Which of 13 films with (110) faces has a minimum direct gap of 3.0 eV, within 0.2 eV? The minimum direct gap is calculated for one candidate at a time, with LDA in CP2K 2026.2. Earlier calculations provide the mean nearest-neighbour distance. The table shows it for each candidate.

```
candidate     crystal structure    film  mean nearest-neighbour distance (Å)
AlN(110)            zinc blende   9.3 Å                                 1.83
BAs(110)            zinc blende  11.9 Å                                 2.02
SnSe(110)             rock salt   8.4 Å                                 2.74
CdGeAs2(110)              I-42d  12.6 Å                                 2.45
YPO4(110)              I4_1/amd   9.7 Å                                 1.66
TiO2(110)                rutile  16.2 Å                                 1.88
In2SbAs(110)              I-42d   6.7 Å                                 2.66
LaSO(110)                  Cmce   5.4 Å                                 2.15
CaCl2(110)             fluorite   9.4 Å                                 2.72
ScAsO4(110)            I4_1/amd   9.5 Å                                 1.76
TiSnS4(110)                Imma   5.0 Å                                 2.32
InN(110)            zinc blende   3.6 Å                                 2.04
InBi(110)           zinc blende   4.7 Å                                 2.84
```

Earlier results for films with (110) faces show that a larger mean nearest-neighbour distance mostly goes with a smaller minimum direct gap. We use this to choose.

Start with BAs(110). The result is 1.2 eV.

Too low. Next is ScAsO4(110), whose mean nearest-neighbour distance is smaller (1.76 Å). The result is 3.4 eV.

Draw a straight line through the last two results. It meets the target at a mean nearest-neighbour distance of about 1.81 Å. So we try AlN(110), whose mean nearest-neighbour distance is 1.83 Å. It gives 3.0 eV.

This crystal matches the target. The search ends.